## Searching crystals of the CsCl type for a chosen linear thermal expansion coefficient at 300 K

Question: which of 11 crystals of the CsCl type has a linear thermal expansion coefficient at 300 K of 21.14 ×10⁻⁶/K, within 0.60 ×10⁻⁶/K? We calculate the linear thermal expansion coefficient at 300 K one candidate at a time, using LDA in VASP.

The table below shows the Debye temperature for each candidate. These values come from earlier calculations.

| candidate | elastic Debye temperature (K) |
|---|---|
| YRh | 268.1 |
| AlRu | 540.0 |
| CaHg | 202.7 |
| BePd | 439.0 |
| MgHg | 159.7 |
| AlNi | 539.0 |
| SrHg | 165.4 |
| CaTl | 196.7 |
| MgTl | 101.1 |
| AlRh | 498.2 |
| MgRh | 413.2 |

In earlier results for crystals of the CsCl type, candidates whose Debye temperature is higher mostly have a linear thermal expansion coefficient at 300 K that is smaller. We rely on this when choosing.

The first candidate is AlNi. Its linear thermal expansion coefficient at 300 K comes out as 11.48 ×10⁻⁶/K.

Too low. We move to a lower Debye temperature and try MgRh (413.2 K). The result is 11.27 ×10⁻⁶/K.

The rule of thumb fails for MgRh. Its result moved away from the target, so the Debye temperature is not the whole story. Since the value is too low, we look for a lower Debye temperature. CaTl has 196.7 K. It gives 18.61 ×10⁻⁶/K.

A straight line through the last two points hits the target near a Debye temperature of 122.1 K. The best remaining match is MgTl, at 101.1 K. Its result is 28.05 ×10⁻⁶/K.

Drawing a straight line through the last two results gives a Debye temperature of about 171.1 K. We pick SrHg, whose Debye temperature of 165.4 K is closest. It gives 20.82 ×10⁻⁶/K.

This is the crystal the search was after. It took five runs to find it.